The aim is to find which of 10 crystals of space group P-6m2 has an elastic constant C11 of 173 GPa, within 10 GPa. The elastic constant C11 is calculated for one candidate at a time with LDA in SIESTA 5.4.2.

The table below lists the mean nearest-neighbour distance of every candidate, taken from earlier calculations.

| candidate | mean nearest-neighbour distance (Å) |
|---|---|
| GaInTeSe | 2.591 |
| GePbC2 | 2.027 |
| ZrWS4 | 2.468 |
| BN | 1.446 |
| BAs | 1.946 |
| BP | 1.851 |
| Ga2TeSe | 2.489 |
| WMoTe2Se2 | 2.630 |
| BSb | 2.138 |
| ZnSiN2 | 1.797 |

The next candidate was chosen using a trend from earlier results for crystals of space group P-6m2: a larger mean nearest-neighbour distance mostly goes with a lower elastic constant C11.

1. The first calculation, for GaInTeSe, gives 75 GPa.
2. Because this is too low, we move to a smaller mean nearest-neighbour distance and calculate ZrWS4, whose mean nearest-neighbour distance is 2.468 Å. This gives 179 GPa.

This crystal is therefore the one the search was looking for.